This brief seeks the pressure that brings the mean nearest-neighbour distance of Sc2SeS2 (I-4m2) to 2.461 Å within 0.002 Å, using LDA in the unnamed code. No settings other than 0, 1.5, 3 and 6 GPa are available for calculation.

The first run, at 0 GPa, gives 2.476 Å.

1.5 GPa is chosen next because the value is too high and pressure usually brings the atoms closer together. It gives 2.462 Å.

The result is close enough to the target, and no further runs are needed.